Aim: among 13 crystals that contain silicon, find one with a maximum zone-centre phonon frequency without LO shift of 775.4 cm⁻¹, within 20.0 cm⁻¹. Candidates are calculated one by one with PET-OMAD-S in UPET. From earlier calculations, the candidates have the following values of volume per atom.

```
candidate   structure  volume per atom (Å³)
WSi3C4           P3m1                  10.9
SrSi2          P6/mmm                  22.1
HfTi2MoSi8         Pm                  14.3
ZrHfTi2Si8         Cm                  15.0
Ru4Si3C            R3                  12.3
Zr2HfMoSi4       Pmmm                  16.5
SiGe3S8          R-3m                  18.3
HfWSiC            R3m                  14.0
WSiC2             R3m                  11.5
Si5Ge6Sn           C2                  22.2
NbSiC2            R3m                  12.2
Li2SiO3        Cmc2_1                   9.8
Ti2TaNbSi8       Amm2                  14.2
```

Earlier results for crystals that contain silicon show that those with a larger volume per atom mostly have a lower maximum zone-centre phonon frequency without LO shift. This guides the choice here, though the rule is drawn from crystals that contain silicon only.

1. ZrHfTi2Si8 is calculated first and gives 445.3 cm⁻¹.
2. Below the target, so the search moves to a smaller volume per atom. Li2SiO3, with 9.8 Å³, gives 1006.0 cm⁻¹.
3. A straight line through the last two results puts the target at a volume per atom of about 11.9 Å³. Of those left, NbSiC2 comes nearest (12.2 Å³) and gives 719.9 cm⁻¹.
4. Joining the last two points with a straight line gives a volume per atom near 11.7 Å³. WSiC2, with 11.5 Å³, is nearest among the rest and gives 770.3 cm⁻¹.

That result meets the target of 775.4 cm⁻¹, and the search stops after four runs.